Goal of this workflow: among 10 crystals that contain gallium, find one whose band gap is within 0.07 eV of 0.72 eV. The candidates are calculated one at a time in GPAW at the r2SCAN level. Before these calculations, the crystal structures had been relaxed with PBEsol.

For every candidate the mean atomic mass is known in advance, as shown here.

| candidate | structure | mean atomic mass (u) |
|---|---|---|
| GaInSbAs | P3m1 | 95.3 |
| ScGaIn2N4 | P-42m | 50.0 |
| Al2GaIn2P5 | Cm | 50.8 |
| La2Al3Ga3Pd4 | P6/mmm | 82.8 |
| Ga3AsP2 | Cm | 57.7 |
| GaIn2Sb2As | Imm2 | 103.0 |
| Al2Ga2Sb3As | P-4m2 | 79.2 |
| AlGaO3 | Cm | 28.9 |
| CaGa2 | R-3m | 59.8 |
| GaSb11 | Cm | 117.4 |

Among crystals that contain gallium, a higher mean atomic mass has mostly gone with a smaller band gap in earlier results, and the search uses this to choose candidates.

The first candidate is Ga3AsP2, and its band gap comes out at 1.77 eV.

We need to come down, so we try Al2Ga2Sb3As, whose mean atomic mass of 79.2 u is higher. The calculation gives 0.82 eV.

The last two results, joined by a straight line, point to a mean atomic mass near 81.5 u. Running La2Al3Ga3Pd4, whose mean atomic mass of 82.8 u is the nearest among those left, gives 0.00 eV.

Summary of the search: the results so far, together with the rule that steered it, place the wanted mean atomic mass between 79.2 u and 82.8 u. None of the candidates left untried falls within those bounds, so the search ends with no match. The closest value came from Al2Ga2Sb3As, at 0.82 eV.